To identify which of 14 crystals that contain fluorine reaches a density of 8.88 g/cm³, within 0.20 g/cm³, the candidates are calculated in turn with SevenNet-l3i5+D3(BJ) in SevenNet 0.13.0. Each candidate is listed below with its mean atomic mass, known in advance.

\begin{tabular}{lrr}
\hline
candidate & structure & mean atomic mass (u) \\
\hline
Li2NbOF5 & P3\_1 & 24.2 \\
BiOF & Pbcm & 81.3 \\
KYI2F2 & R3m & 70.0 \\
Sr2NF & R-3m & 52.1 \\
Li2ZrF6 & P-31m & 24.3 \\
CaF2 & Pmc2\_1 & 26.0 \\
Zn2BeF6 & C222 & 28.2 \\
Ba3SrCl4F4 & I4mm & 59.8 \\
KCdF3 & cubic perovskite & 41.7 \\
Mg3ZnF8 & Immm & 24.2 \\
La2Lu2N3F3 & Pm & 72.7 \\
BiOF & R-3m & 81.3 \\
La2Sc2N3F3 & Pm & 46.7 \\
ScInF6 & P-3m1 & 34.2 \\
\hline
\end{tabular}

Earlier results for crystals that contain fluorine indicate that a higher mean atomic mass mostly comes with a higher density, and the candidates are chosen with this in mind.

1. Mg3ZnF8 is calculated first and yields 3.56 g/cm³.
2. Too low a value is obtained, so the search moves to a higher mean atomic mass. For BiOF (Pbcm), with 81.3 u, the result is 9.07 g/cm³.

With this result, the search is concluded. This crystal meets the target.